The search covers 9 crystals that contain hafnium and seeks a volume per atom of 11.260 Å³, within 0.300 Å³. The volume per atom of each candidate is calculated separately with PBE in SIESTA 5.4.2.

Each candidate's mean atomic mass is known in advance and appears in the following table.

```
candidate,structure,mean atomic mass (u)
HfTi6C7,R-3m,39
HfMoC2,P-3m1,75
Hf2Nb3CN4,Immm,70
Hf2Nb3CN4,Cm,70
HfTiO4,Pmc2_1,48
Hf3Si3N8,P-6,52
HfPtSi,half-Heusler,134
HfTi,C2,113
ZrHfCo4Si2Ge2,Amm2,71
```

For crystals that contain hafnium, earlier results indicate that the mean atomic mass and the volume per atom mostly rise together: a higher mean atomic mass tends to accompany a larger volume per atom. The choice of candidates follows this.

For HfPtSi, the first candidate, the calculation gives 18.961 Å³. Too high a value calls for a lower mean atomic mass, so Hf2Nb3CN4 (Cm) (70 u) follows. It gives 11.464 Å³. This crystal matches the target 11.260 Å³, so the search stops here after two runs.